At what share of Si replaced by P does the lattice parameter a of Si2Ge (Cm) reach 20.410 Å, to within 0.010 Å? We answer this with calculations using PBE in the unnamed code. The choice is restricted to 0, 3.12, 6.25 and 12.5 %, since these are the only settings at which a run can be made.

At 12.5 %, the starting point, the result is 20.137 Å.

Starting at an end of the range gave a value that was too low. That leaves a single direction to search in, and the next choice is 6.25 %. It yields 20.252 Å.

Since we are closer but not yet there, the next run goes further, to 3.12 %. It gives 20.353 Å.

A linear estimate from the last two runs puts the target near 1.4 %. The nearest setting we can use is 0 %, and it gives 20.407 Å.

That is close enough to the target of 20.410 Å, so we stop.